The question here is at which strain along [100] under uniaxial stress the transverse strain of Fe3Ni4Pt (Pmmm) reaches −0.202 %, within 0.040 %. Calculations with EAM in LAMMPS are used to answer it. Calculations are available only at the following settings: -1, -0.5, +0.5 and +1 %.

The first run, at +1 %, gives −0.408 %. The value so far is too low. Since a crystal that is stretched in one direction usually shrinks across it, the next setting to try is −0.5 %, which gives 0.165 %. The last two runs, joined by a straight line, suggest about +0.46 %. We therefore try +0.5 %, the nearest available setting, which gives −0.210 %. Since this agrees with −0.202 % within the tolerance, the search is complete after three runs.